We sought the crystal among 11 crystals of four elements whose formation energy is -1.8911 eV/atom, within 0.1000 eV/atom. The formation energy was calculated for one candidate at a time with PBE in SIESTA 5.4.2.

The volume per atom of each candidate is known from earlier calculations and is listed below.

| candidate | volume per atom (Å³) |
|---|---|
| TaNbV2O10 (Pm) | 13.308 |
| CuAuSnSb (P3m1) | 22.032 |
| AlGaSbN (P-6m2) | 21.760 |
| MgCdSeS (Pmm2) | 26.871 |
| TiNbIr2O8 (Cmmm) | 11.162 |
| ZrHf2TiN4 (Cmmm) | 11.416 |
| GaIn2Sb2As (P3m1) | 32.506 |
| Sr2TiTaO6 (Fm-3m) | 12.856 |
| CuIrWMo (Pmm2) | 14.577 |
| Sc2AlBiO6 (R3) | 12.306 |
| CaCdPCl (Pmm2) | 23.823 |

The search is guided by a trend seen in earlier results for crystals of four elements. In these, a larger volume per atom is mostly accompanied by a higher formation energy. The first calculation, for CuAuSnSb, gave -0.0034 eV/atom. To lower the result, the next candidate needed a smaller volume per atom. ZrHf2TiN4, with 11.416 Å³, gave -1.9015 eV/atom. It is therefore the crystal that was looked for. The search required two runs.